The aim of this search is to identify, among 12 crystals of three elements, one whose effective hole mass equals 0.391 mₑ to within 0.020 mₑ. Each candidate was calculated individually with CP2K at the LDA level.

The following table lists, for each candidate, the band gap established in earlier calculations.

| candidate | structure | band gap (eV) |
|---|---|---|
| Zn5HgSe6 | Pm | 0.6 |
| Si2SeS3 | Cm | 2.0 |
| YAlN2 | P4/mmm | 0.6 |
| HgPbTe2 | P6_3mc | 0.4 |
| Si7SnC8 | Pm | 1.7 |
| ZrBrN | Pmmn | 1.7 |
| MgHgS2 | P3m1 | 0.6 |
| Mg3ZnS4 | R-3m | 1.5 |
| Al2TeSe | P6_3mc | 0.8 |
| BiVO4 | I4_1/amd | 2.5 |
| Na2CdSe2 | Ibam | 1.2 |
| ScAlO3 | cubic perovskite | 1.4 |

Previous results for crystals of three elements show a general tendency for the effective hole mass to be larger when the band gap is larger, and candidates were chosen with this in mind.

The first candidate is MgHgS2, for which the effective hole mass comes out at 0.234 mₑ. As the result falls short of the target, we turned to Al2TeSe, whose band gap is larger (0.8 eV). The calculated value is 0.316 mₑ. A straight line through the last two results puts the target at a band gap of about 1.0 eV. Of the remaining candidates, Na2CdSe2 comes closest (1.2 eV), and it gives 0.378 mₑ. This crystal meets the requirement, and no further candidates were examined.